Exercise: which of 11 films that contain zinc has an ionisation energy of 7.6 eV, within 0.1 eV? The ionisation energy is calculated with HSE06@PBE in GPAW, one candidate at a time. All structures were first relaxed. This was done with PBE. From earlier calculations, each candidate has a known band gap. The table gives them.

```
candidate         crystal structure                    film  band gap (eV)
Sr2ZnCdP2F2(100)                  –  8 Å, Cd at the surface           1.09
ZnS2(001)                      Pa-3                  12.0 Å           2.48
ZnCdHgS3(010)                    Cm                   4.1 Å           2.86
Zn2CdSe3(11-20)                P3m1                   8.3 Å           2.46
ZnS(10-10)                   P6_3mc                  16.7 Å           2.96
ZnSb(001)                      Pbca                  12.3 Å           0.68
LiZnN(110)             half-Heusler                  10.4 Å           1.50
ZnGeN2(010)                  Pna2_1                  13.0 Å           2.83
ZnSiP2(110)                   I-42d                  17.2 Å           1.62
MgZn2O3(010)                   Imm2                  14.7 Å           3.24
ZnTe(110)               zinc blende                  17.5 Å           2.20
```

To choose, we look at earlier results for films that contain zinc. There, a higher ionisation energy mostly goes with a larger band gap. For ZnGeN2(010), the first candidate, we get 7.0 eV. The value falls short of the target. Next is MgZn2O3(010), with a larger band gap, namely 3.24 eV. The calculation gives 7.6 eV. This crystal meets the target of 7.6 eV. We stop after two runs.